# Finding the strain along [001] under uniaxial stress at which Ba3SrZr2O8 (Amm2) reaches a wanted volume per atom

This search targets a volume per atom of 17.07 Å³ (within 0.02 Å³) for Ba3SrZr2O8 (Amm2), varying the strain along [001] under uniaxial stress. All runs use PBE in CP2K. Runs can be performed at -1.5, 0, +1.5 and +3 %, but not at any intermediate setting.

A first run at +3 % gives 17.49 Å³. The result so far is too high. Since stretching a crystal usually gives it more volume, we move to +1.5 %, which gives 17.34 Å³. The last two runs suggest, on a straight line, a setting of about -1.2 %. We use -1.5 % and get 17.08 Å³. This matches the target of 17.07 Å³ within the tolerance, so the search ends.